At what strain along [111] under uniaxial stress does TiN (rock salt) arrive at a density of 5.357 g/cm³, give or take 0.005 g/cm³? The search below answers this with MEAM calculations in LAMMPS 22 Jul 2025. Runs are available at -2, -1, 0, +1 and +2 % and at no other settings.

Starting at 0 %, the calculation returns 5.384 g/cm³. It is known that stretching a crystal usually lowers its density. Since the value found so far is too high, the search shifts accordingly to +1 %, where the result is 5.358 g/cm³. With that, the target of 5.357 g/cm³ is met within the tolerance, and two runs turned out to be enough.